The task is to tune the biaxial strain in the (0001) plane for ScFeBi2O6 (R3) until its density is 7.71 g/cm³, give or take 0.02 g/cm³. Each run is a PBEsol calculation in the unnamed plane-wave code. The available settings are 0, +0.75, +1.5 and +2.25 %. No other values can be run.

At 0 %, the first run gives 7.90 g/cm³.
The value so far is too high. Since stretching a crystal usually lowers its density, the next setting is +0.75 %. It gives 7.83 g/cm³.
From the last two runs, a linear estimate gives about +2.04 %. The closest setting we can use is +2.25 %. This gives 7.68 g/cm³.
The runs at +0.75 % and +2.25 % lie on opposite sides of the target. A setting between them, +1.5 %, gives 7.76 g/cm³.
Result: no setting works. +1.5 % and +2.25 % sit next to each other and bracket 7.71 g/cm³. Neither is close enough. The nearest is +2.25 % at 7.68 g/cm³. Interpolating linearly between them gives about +1.97 %.